The maximum atomic spin moment of 13 crystals that contain magnesium is not yet known. One with 3.8 μB, within 0.2 μB, is wanted. They are calculated one at a time with PBE+U in VASP 6.6.1.

The candidates and their volumes per atom from earlier calculations are listed in the table.

| candidate | structure | volume per atom (Å³) |
|---|---|---|
| MgFeAs2O7 | C2 | 12.5 |
| Eu3Mg3Sb4 | I-43d | 29.9 |
| Gd6Mg7Cu16 | Fm-3m | 18.1 |
| Mg4MnO6 | R-3c | 10.4 |
| MgCo2O3 | Immm | 9.5 |
| CaMgCoF6 | P-31c | 13.2 |
| Mg2CrNO6 | Cmcm | 11.6 |
| MgV3Mn4O12 | R-3 | 10.6 |
| MgV4Ni3O12 | C2/m | 10.1 |
| Mg2CoO3 | Immm | 9.6 |
| MgFe11O16 | Pmm2 | 11.3 |
| Li2MgCrF7 | Ima2 | 12.2 |
| Sr4Mg3FeF16 | Cm | 14.2 |

Among crystals that contain magnesium, those with a larger volume per atom mostly have a larger maximum atomic spin moment. Earlier results show this. The search uses it. The first calculation, for Gd6Mg7Cu16, gives 7.0 μB. The result lies above the target. Next is MgCo2O3, with a smaller volume per atom of 9.5 Å³. It gives 2.6 μB. Joining the last two results with a straight line gives a target volume per atom of about 11.8 Å³. Next is Mg2CrNO6, the closest left at 11.6 Å³. It gives 2.9 μB. That is too low. The next candidate has a larger volume per atom. It is Sr4Mg3FeF16, at 14.2 Å³, and it gives 3.8 μB. This crystal is the one sought. No further candidates need checking.